This study identifies, by calculation, the pressure required for the volume per atom of NaN3 (R-3m) to equal 11.180 Å³ within 0.200 Å³. All runs use PET-OMAD-S as implemented in UPET 0.3.1. The settings considered here are limited to 0, 2.5, 5, 7.5 and 10 GPa.

An initial run at 7.5 GPa yields 11.884 Å³.

The result to date is too high. It is established that pressure lowers the volume per atom, so the search continues with 10 GPa, for which a value of 11.306 Å³ is obtained. Agreement with 11.180 Å³ is thus achieved within the tolerance, concluding the search after two runs.